Task: among 8 crystals that contain gallium, find one with an effective electron mass of 0.17 mₑ, within 0.01 mₑ. Method: vdW-DF-C09. Program: SIESTA. One candidate per run. The structures used here come from a relaxation with PBE. That step came first.

Table: minimum direct gap for each candidate, from earlier calculations.

```
candidate,minimum direct gap (eV)
AlGaIn2O6 (P-6m2),1.78
AlGaCu2O4 (P-3m1),1.92
Zn2Al3GaO8 (Cm),2.25
Ga3InO6 (Cm),1.17
Al5GaInAs7 (Cm),1.13
AlGaO3 (Cm),2.97
AlGaS3 (C2/m),1.35
Ga5As3P2 (I-4m2),0.61
```

Earlier data on crystals that contain gallium: minimum direct gap and effective electron mass mostly rise together. So a larger minimum direct gap points to a larger effective electron mass. This guides the selection. The first candidate, AlGaIn2O6, gives 0.21 mₑ. Too high. So the next candidate has a smaller minimum direct gap. This is AlGaS3, at 1.35 eV. Result: 0.19 mₑ. A straight line through the last two results puts the target at a minimum direct gap of about 0.92 eV. Of the candidates left, Al5GaInAs7 comes nearest with 1.13 eV, and it gives 0.08 mₑ. A straight line through the last two results puts the target at a minimum direct gap of about 1.31 eV. Closest among those left is Ga3InO6 (1.17 eV), which gives 0.17 mₑ. The candidate Ga3InO6 gives 0.17 mₑ, which meets the target of 0.17 mₑ. The search used four runs.